# Matching a wanted surface energy among films with (100) faces that contain tellurium

To find a surface energy of 0.134 J/m², within 0.010 J/m², among 10 films with (100) faces that contain tellurium, we calculate the surface energy of single candidates in turn, with PBE in VASP 6.6.1. Earlier calculations have already provided the mean nearest-neighbour distance for all candidates. They are collected in the following table.

| candidate | crystal structure | film | mean nearest-neighbour distance (Å) |
|---|---|---|---|
| ZnHg2Te3(100) | Imm2 | 9.1 Å | 2.70 |
| TaTe4(100) | P4/mcc | 6.6 Å | 2.89 |
| Pd2TeSe3(100) | P2_1 | 12.1 Å | 2.45 |
| AgInTe2(100) | P-42_1m | 11.0 Å | 2.75 |
| InTe(100) | I4/mcm | 4.3 Å | 3.03 |
| Ga2In3Te3Se2(100) | C2/m | 9.5 Å | 2.77 |
| CrTeC(100) | Pmn2_1 | 6.8 Å | 1.99 |
| Te5Se(100) | P2 | 17.4 Å | 2.75 |
| HfWTe8(100) | P422 | 6.6 Å | 2.85 |
| Ru2Sb2TeS(100) | P2_1 | 11.9 Å | 2.48 |

Earlier results for films with (100) faces that contain tellurium show that those with a larger mean nearest-neighbour distance mostly have a lower surface energy. We use this to guide the choice.

First we calculate Te5Se(100) and find 0.392 J/m². This is too high, so we turn to a crystal with a larger mean nearest-neighbour distance: TaTe4(100), whose mean nearest-neighbour distance is 2.89 Å. It gives 0.096 J/m². The last two results, joined by a straight line, reach the target at a mean nearest-neighbour distance of roughly 2.87 Å. HfWTe8(100), with 2.85 Å, is the nearest candidate left, and its result is 0.130 J/m². That is close enough to the target of 0.134 J/m², so this crystal is our answer.